In this example, the question is at which strain along [111] under uniaxial stress the volume per atom of Be2C (antifluorite) reaches 6.661 Å³, within 0.006 Å³. To answer it, we run calculations with PBEsol in VASP. For this question, the allowed settings are -0.8, 0, +0.8 and +1.6 %. A run at any other setting is not possible.

To begin, a run at 0 % yields 6.698 Å³. So far the value is too high. Since stretching a crystal usually gives it more volume, the next setting should lie on the side this points to, so we try -0.8 %. It gives 6.657 Å³.

We are now within the tolerance, which ends the search after two runs. To hit 6.661 Å³ exactly, interpolation between the runs points to a setting of about -0.722 %.